Searching among crystals of two elements for a crystal with a chosen electronic permittivity

Among 12 crystals of two elements, one with an electronic permittivity of 6.5 within 0.2 is sought. The calculations use r2SCAN+D3(BJ) in the unnamed plane-wave code, one candidate at a time.

Listed here is minimum direct gap for the candidates, as found in earlier calculations.

| candidate | structure | minimum direct gap (eV) |
|---|---|---|
| Mg3As2 | Pn-3m | 1.400 |
| TiO2 | I4_1/amd | 2.876 |
| GeO2 | P6_222 | 4.144 |
| SiO2 | C222_1 | 6.400 |
| Cs2O | R-3m | 2.125 |
| MgF2 | rutile | 8.143 |
| TeO3 | R-3c | 2.063 |
| SrO | rock salt | 3.867 |
| GaP | zinc blende | 2.480 |
| NbCl5 | P2_1/c | 2.442 |
| SnS2 | Fd-3m | 1.586 |
| Y2O3 | P-3m1 | 5.266 |

Guiding the choice is a rule from earlier results for crystals of two elements: as minimum direct gap rises, electronic permittivity mostly falls. Starting with MgF2, the calculation gives 2.0. Too low. Next is GeO2, whose minimum direct gap of 4.144 eV is smaller, with a result of 2.6. The value lies below the target. A candidate with a smaller minimum direct gap is needed. Mg3As2, at 1.400 eV, gives 7.8. From the last two results, a straight line points to a minimum direct gap of about 2.086 eV. Closest to that is TeO3, with 2.063 eV, which gives 4.5. Next, SnS2 is chosen, since its minimum direct gap of 1.586 eV lies nearest to the 1.661 eV given by a straight line through the last two results. It gives 6.4. That matches 6.5 closely enough, so the search stops after five runs.